## Picking one of the crystals of space group Pmn2_1 by its Young's modulus

Our task is to find a crystal. It should have a Young's modulus of 418 GPa, within 7 GPa. The candidates are 11 crystals of space group Pmn2_1, and we calculate them one by one with PET-OMat-S in UPET.

Earlier calculations give the mean nearest-neighbour distance of each candidate. The table below lists these values.

```
candidate   mean nearest-neighbour distance (Å)
NiPdSi2                                    2.36
ScNbSn2                                    2.85
ScNbRu2Si2                                 2.54
PtIrSi2                                    2.42
GaPt2Sb                                    2.61
TiNiGePb                                   2.63
CuAgAs2Se2                                 2.45
Hf3MoN4                                    2.25
FeTeS                                      2.37
IrGeP                                      2.37
GaNi2As                                    2.37
```

The mean nearest-neighbour distance is a good guide here. For crystals of space group Pmn2_1, earlier results show that a larger mean nearest-neighbour distance mostly means a lower Young's modulus. We choose candidates with this in mind.

Let us begin with ScNbSn2. Its Young's modulus is 89 GPa. The result is below what we want. We turn to NiPdSi2, which has a smaller mean nearest-neighbour distance of 2.36 Å. Its calculation gives 148 GPa. This falls short of the target. Next we look for a smaller mean nearest-neighbour distance. We take Hf3MoN4, whose mean nearest-neighbour distance is 2.25 Å. It yields 420 GPa. This crystal fits. The search is over.